Adjusting share of V replaced by Ta to set the mean nearest-neighbour distance of V3MoO8 (Cm)

The question was at which share of V replaced by Ta the mean nearest-neighbour distance of V3MoO8 (Cm) reached 1.9575 Å, within 0.0060 Å. It was answered with r2SCAN calculations in the unnamed plane-wave code. Runs were available for 0, 33.3, 66.7 and 100 %, and only for these.

The run at 33.3 % came first and yielded 1.8855 Å. The value was below the target. With one run only the direction was unknown, so 0 % was tried next, giving 1.8292 Å.

Taking a straight line through the previous two runs, the target lay at about 76 %. 66.7 % was the nearest setting available and gave 1.9112 Å. Moving in the same direction, the next run was at 100 %, which gave 1.9535 Å. The search ended here, since the result was within the tolerance.